### A screen of crystals of space group Cmcm that contain oxygen for a chosen density

The task is to find, among 10 crystals of space group Cmcm that contain oxygen, a crystal with a density of 5.465 g/cm³, within 0.090 g/cm³. Each candidate is calculated in turn with rigid-ion Morse in LAMMPS 22 Jul 2025.

The candidates and their mean atomic mass, which is known in advance, are as follows.

| candidate | mean atomic mass (u) |
|---|---|
| MgSnO3 | 38.2 |
| CaTiO3 | 27.2 |
| BaSrZrO4 | 54.3 |
| BaCaZr2O6 | 45.6 |
| MgCr2O4 | 27.5 |
| SrZrO3 | 45.4 |
| BaSrZr2O6 | 50.3 |
| TiSiO4 | 23.3 |
| Li4SiO4 | 13.3 |
| CaZrO3 | 35.9 |

We let earlier results for crystals of space group Cmcm that contain oxygen guide the choice. In those, the ones with a higher mean atomic mass mostly have a higher density. The first candidate is TiSiO4, with a density of 3.522 g/cm³. Since the result is below the target, we pick a crystal with a higher mean atomic mass, namely BaCaZr2O6 (45.6 u). It gives 5.416 g/cm³. This crystal is the one we were looking for, and the search stops here.